## Finding the strain along [001] under uniaxial stress at which SrCa3Hg2Sn2 (P-4m2) has the volume per atom we want

The goal is a volume per atom of 30.22 Å³ for SrCa3Hg2Sn2 (P-4m2), within 0.04 Å³. We look for the strain along [001] under uniaxial stress that gives it. The runs use PBE in VASP 6.6.1. There are runs at -1.5, 0, +1.5 and +3 %. Those are the only settings we can use.

First try: 0 %. That gives 29.67 Å³. The value came out too low. What we know is that stretching a crystal usually gives it more volume. So +1.5 % is the sensible next step. It gives 29.96 Å³.

From a straight line through the last two runs, the target sits at roughly +2.8 %. Running at +3 %, the closest option, gives 30.24 Å³. That is close enough to the target. The search took three runs.